Screening crystals that contain barium for a target value of bulk modulus

The question here is which of 10 crystals that contain barium has a bulk modulus of 34.18 GPa, within 5.00 GPa. The bulk modulus is calculated with SevenNet-l3i5 in SevenNet 0.13.0, for one candidate at a time.

The formation energy of each candidate is already known from earlier calculations and is listed in the following table.

```
candidate             structure  formation energy (eV/atom)
BaSrTi2O6                   R3m                       −3.11
Ba4TiNbSn2O12            I4/mmm                       −2.57
BaZnSeO                      Pm                       −1.64
Ba2YNbO6                 P4/mmm                       −2.93
Ba5Se4O                  I4/mmm                       −2.06
BaSr2Ti3O9                P-3m1                       −3.12
BaSrHgP2                 Cmc2_1                       −0.87
Ba3Hf2TaO9               P4/mmm                       −3.21
BaSr2Hf3O9                P-3m1                       −3.37
BaRuO3         cubic perovskite                       −1.71
```

Earlier results for crystals that contain barium show that those with a higher formation energy mostly have a lower bulk modulus. This guides the choice among the candidates.

A first calculation, for BaRuO3, gives 165.34 GPa. To bring the result down, a crystal with a higher formation energy is chosen, namely BaSrHgP2 at −0.87 eV/atom, and it yields 38.65 GPa. This is the crystal that was sought, and the search ends here.